At which strain along [100] under uniaxial stress does the minimum direct gap of SrHfTiPbO6 (Pmm2) reach 3.345 eV, within 0.006 eV? Calculations with r2SCAN in VASP 6.6.1 answer this. Geometries come from a prior relaxation with PBEsol. The settings open to calculation are -3.6, -2.4, -1.2 and 0 %, and no others.

First run at 0 %: 3.366 eV. The result of the first run, made at an end of the range, is too high. Only settings on one side are left, and -1.2 % comes next, giving 3.346 eV. The result is within the tolerance, and the search stops.